Finding a crystal with the right band gap among crystals of three elements

We want to find, among 12 crystals of three elements, a crystal with a band gap of 6.261 eV, allowing 0.200 eV either way. The band gap is calculated for one candidate after another with mBJ in VASP 6.6.1. The structures used here were relaxed beforehand with PBEsol, another method.

Each candidate's mean atomic mass is known in advance and appears in the table.

| candidate | structure | mean atomic mass (u) |
|---|---|---|
| ZnSnAs2 | I-42d | 83.48 |
| Li8ZrO6 | R-3 | 16.18 |
| Cs3NaF4 | Pm-3m | 62.21 |
| ScAgTe2 | R3m | 102.01 |
| ScAgSe2 | R3m | 77.69 |
| MgFeF4 | Cmmm | 26.02 |
| CaTiO3 | R3m | 27.19 |
| LiAlS2 | P3m1 | 24.51 |
| BeSnO2 | I-42d | 39.93 |
| ZnSnO3 | R3c | 46.42 |
| K3LiGe4 | Pnma | 51.84 |
| ZnAl2O4 | spinel | 26.19 |

Earlier results for crystals of three elements show that those with a higher mean atomic mass mostly have a smaller band gap. We can use this to guide our choice.

Starting with ScAgTe2, we get a band gap of 0.681 eV.

We are below the target, so we go to BeSnO2, whose mean atomic mass of 39.93 u is lower. This gives 1.161 eV.

Since the value falls short, we look for a lower mean atomic mass. Li8ZrO6 has 16.18 u, and its result is 6.139 eV.

This lies within the tolerance, so the search ends with this crystal.